To establish the pressure that gives CrReS6 (P4/m) a lattice parameter a of 5.82 Å (tolerance 0.01 Å), a series of PBEsol calculations was performed with VASP. Runs are available at 0, 5, 10 and 20 GPa and at no other settings.

The search started at 20 GPa, where the value obtained was 5.58 Å. The current result was too low, and given that pressure usually shortens the lattice parameters, the appropriate next setting was 10 GPa. This run returned 5.69 Å. A linear estimate based on the last two runs places the target near -1.8 GPa. We therefore calculated at 0 GPa, the closest available setting, and obtained 5.82 Å. With this value inside the tolerance, the search was concluded.